**Maximum zone-centre phonon frequency without LO shift of ZnS (wurtzite) as a function of biaxial strain in the (11-20) plane**

For ZnS (wurtzite), the maximum zone-centre phonon frequency without LO shift depends on biaxial strain in the (11-20) plane. Which value gives 312 cm⁻¹, within 2 cm⁻¹? PBEsol calculations in VASP decide. Each run must use one of the listed settings. These are -3, -1.5, 0, +1.5 and +3 %.

The first run, at −1.5 %, gives 348 cm⁻¹. Above target. To learn which way to move, a second run is made at 0 %. It gives 337 cm⁻¹. Draw a straight line through the last two results. It hits the target at about +3.4 %. We run the nearest setting, +3 %, and get 313 cm⁻¹. Close enough. The target of 312 cm⁻¹ is reached, and the search ends after three runs.